Among 11 crystals that contain gallium, one with a band gap of 1.55 eV, within 0.06 eV, is sought. Each candidate gets a separate PBE calculation in GPAW. Before these calculations, all structures had been relaxed with PBEsol. The mean atomic mass is already known for every candidate:

| candidate | structure | mean atomic mass (u) |
|---|---|---|
| Al2Ga4AsP5 | Pmm2 | 46.9 |
| GaAlAs2 | Pmc2_1 | 61.6 |
| Y2AlGa3N6 | P1 | 41.5 |
| AlGaInAs3 | C222_1 | 72.7 |
| GaIn4Sb3P2 | Imm2 | 95.6 |
| GaSbAsN | Pmm2 | 70.1 |
| GaInTe3 | R32 | 113.5 |
| GaSb | zinc blende | 95.7 |
| ZrHf5AlGaN2 | Cm | 110.8 |
| MnGaCo2 | Heusler | 60.6 |
| AlGa3As3P | Pm | 61.5 |

Earlier results for crystals that contain gallium show that a higher mean atomic mass mostly goes with a smaller band gap. This guides the choice.

The search starts with Y2AlGa3N6, which gives 2.50 eV. Since the result lies above the target, GaSbAsN comes next, with a higher mean atomic mass of 70.1 u. Its value is 0.00 eV. By a linear estimate from the last two results, the target lies near a mean atomic mass of 52.4 u. The closest candidate left is Al2Ga4AsP5 (46.9 u), which yields 1.47 eV. The search closes here. From the results and the rule used to pick candidates, the wanted mean atomic mass lies between 41.5 u and 46.9 u, and none of the untried crystals has a value in that range. Closest so far: Al2Ga4AsP5, with 1.47 eV.